For SiC (zinc blende), the ionisation energy is to be brought to 5.17 eV within 0.01 eV by choosing the thickness of a hydrogen-capped film with (110) faces. Runs use PBE in Quantum ESPRESSO. Crystal structures were relaxed with PBEsol before these calculations. The choice is restricted to 6.2, 9.2, 12.3 and 15.4 Å.

A first run is made at 9.2 Å. It gives 5.11 eV. Too low. The direction is not yet known, so a second run is made at 6.2 Å. It gives 5.17 eV. This lies close enough to the target of 5.17 eV, and the search stops after two runs.